This brief searches 10 crystals that contain germanium for a density of states near the Fermi level of 0.41 states/eV per atom within 0.01 states/eV per atom. Candidates are calculated one by one with MS2 in GPAW 26.7.0. The mean nearest-neighbour distance of each candidate, from earlier calculations, is listed below.

| candidate | structure | mean nearest-neighbour distance (Å) |
|---|---|---|
| ZnCu2Ge | Heusler | 2.575 |
| NbGe2 | I4/mmm | 2.753 |
| Ge5C | P3m1 | 2.227 |
| Ca2LiGe | F-43m | 3.159 |
| LiCd2Ge | F-43m | 2.905 |
| GePb | zinc blende | 2.725 |
| SiGe | NiAs type | 2.598 |
| Si3Ge2PbC2 | Cm | 2.095 |
| Ni3RuSi2Ge2 | Pm | 2.333 |
| NbGe2 | P6_222 | 2.658 |

Among crystals that contain germanium, a larger mean nearest-neighbour distance has mostly gone with a higher density of states near the Fermi level in earlier results. The choice follows this. A first calculation, for Si3Ge2PbC2, gives 0.25 states/eV per atom. That is too low. The next candidate has a larger mean nearest-neighbour distance: Ni3RuSi2Ge2 (2.333 Å), which gives 0.23 states/eV per atom. The rule of thumb fails for Ni3RuSi2Ge2, whose result lies further from the target. The mean nearest-neighbour distance is not the only factor. The search goes on. As the value is below the target, GePb is chosen next for its larger mean nearest-neighbour distance of 2.725 Å. It yields 0.15 states/eV per atom. The result for GePb moved away from the target, against the rule of thumb, so the mean nearest-neighbour distance is not all that counts. The search continues. As the value is below the target, Ca2LiGe is chosen next for its larger mean nearest-neighbour distance of 3.159 Å. It yields 0.62 states/eV per atom. By a linear estimate, the target corresponds to a mean nearest-neighbour distance of about 2.965 Å. Of the remaining candidates, LiCd2Ge is closest at 2.905 Å. Its result is 0.40 states/eV per atom. This crystal is the one sought, and the search ends.